The question was which of 12 films with (100) faces that contain oxygen had an electron affinity of 3.5 eV, within 0.2 eV. We calculated the electron affinity one candidate at a time, with r2SCAN+D3(BJ)-ATM in the unnamed code.

Here is the band gap for each candidate, as known from earlier calculations.

| candidate | crystal structure | film | band gap (eV) |
|---|---|---|---|
| BiVO4(100) | I4_1/amd | 3.7 Å | 3.7 |
| ZrSO(100) | P4/nmm | 10.7 Å | 1.9 |
| ZnAlNO(100) | Pca2_1 | 8.2 Å | 2.2 |
| Sr2ZrTiO6(100) | I4/m | 11.1 Å | 3.4 |
| Li2MgZrO4(100) | I-4m2 | 10.5 Å | 3.6 |
| Sr3Ca3Ti6Se4O14(100) | – | 8 Å, Se at the surface | 1.2 |
| HfO2(100) | P4_2/nmc | 14.4 Å | 4.4 |
| Sr2ZnCu2S2O2(100) | I4/mmm | 6.0 Å | 0.7 |
| Sr3Ca3Ti6S4O14(100) | – | 8 Å, S at the surface | 1.6 |
| CaSO4(100) | Cmcm | 10.5 Å | 6.4 |
| SrTiO3(100) | I4/mcm | 11.1 Å | 2.9 |
| Ba2ZrO4(100) | I4/mmm | 10.4 Å | 3.1 |

The choice was guided by earlier results for films with (100) faces that contain oxygen, where those with a larger band gap mostly had a smaller electron affinity.

We picked CaSO4(100) to start with, and it came out at 1.3 eV. It was too low, so we went for a crystal with a smaller band gap. That was HfO2(100), at 4.4 eV, and it came out at 1.6 eV. With the result below the target, we chose SrTiO3(100), which had a smaller band gap at 2.9 eV, and got 3.6 eV. So this was the crystal we had been looking for.